The aim is to find, among 12 crystals that contain cobalt, one with a maximum zone-centre phonon frequency without LO shift of 181.0 cm⁻¹, to within 10.0 cm⁻¹. The maximum zone-centre phonon frequency without LO shift is calculated with RPBE in SIESTA, one candidate at a time. Listed below is the mean atomic mass of each candidate, known beforehand.

| candidate | structure | mean atomic mass (u) |
|---|---|---|
| Al2CoRh | P4/mmm | 54 |
| Al2Co | I4/mmm | 38 |
| CoSi2 | fluorite | 38 |
| CoGe | P2_13 | 66 |
| CoPt | CsCl type | 127 |
| CoAg | WC type | 83 |
| CoF2 | rutile | 32 |
| Zr4Co4Sb3As | P-43m | 87 |
| Al4CoPt | I422 | 60 |
| Al2Co | CdI2 type | 38 |
| Hf2Co | antifluorite | 139 |
| CoSi | P2_13 | 44 |

Earlier results suggest that, within crystals that contain cobalt, the maximum zone-centre phonon frequency without LO shift is mostly lower where the mean atomic mass is higher. This informs the next choice.

Candidate one is CoSi: 420.0 cm⁻¹. Too high, so the search moves to a higher mean atomic mass and takes CoPt, with 127 u. The result is 169.4 cm⁻¹. The result falls short, so a lower mean atomic mass is tried: Zr4Co4Sb3As, at 87 u, gives 254.8 cm⁻¹. Search closed without a match. On the results so far and the rule guiding the search, the wanted crystal should have a mean atomic mass between 87 u and 127 u, but none of the untried candidates falls within that range. The nearest result was that of CoPt, at 169.4 cm⁻¹.